I sought the pressure at which the lattice parameter a of CoSi2 (fluorite) reaches 5.274 Å within 0.003 Å, using PET-OMAD-S calculations in UPET. Calculations can be carried out only at the following settings: 0, 1.5, 3, 4.5 and 6 GPa.

I began at 0 GPa and obtained 5.313 Å.
The value obtained so far was too high. Since pressure usually shortens the lattice parameters, I chose 3 GPa as the next setting, which gave 5.287 Å.
A linear estimate from the last two runs places the target near 4.5 GPa. I therefore ran at 4.5 GPa, the closest setting available, and obtained 5.273 Å.
With this value inside the tolerance, I stopped the search after three runs in total.